Out of 13 crystals that contain niobium, we want the one with a density of states near the Fermi level of 0.32 states/eV per atom, within 0.02 states/eV per atom. Candidates are calculated in turn with rev-vdW-DF2, using CP2K.

We already have the mean nearest-neighbour distance for all candidates from earlier calculations. Here they are.

```
candidate           mean nearest-neighbour distance (Å)
TaNbP2 (Pmm2)                                      2.54
NbWSe2S2 (P3m1)                                    2.50
NbAg (Pmma)                                        2.77
TaNbW2Si5 (Cm)                                     2.58
NbMoSe3S (P3m1)                                    2.54
NbS2 (CdI2 type)                                   2.49
TaNb2C3 (Immm)                                     2.23
Nb2AlCu (Pmmm)                                     2.75
NbWS4 (Pm)                                         2.43
TiNbMo2 (Imm2)                                     2.72
Nb2SnS6 (P-3m1)                                    2.52
NbMo2 (I4/mmm)                                     2.75
TiNbPb2O6 (P4/mmm)                                 2.16
```

For crystals that contain niobium, earlier results point to a pattern: when the mean nearest-neighbour distance is larger, the density of states near the Fermi level is mostly higher as well. We choose candidates with that in mind.

We start with Nb2AlCu: 0.67 states/eV per atom. That is too high, so the next pick has a smaller mean nearest-neighbour distance: NbWS4, at 2.43 Å. It gives 0.44 states/eV per atom. Drawing a line through the last two points, the target sits near a mean nearest-neighbour distance of 2.26 Å. TaNb2C3 comes closest with 2.23 Å and gives 0.33 states/eV per atom. This is the crystal we were after, found after three runs.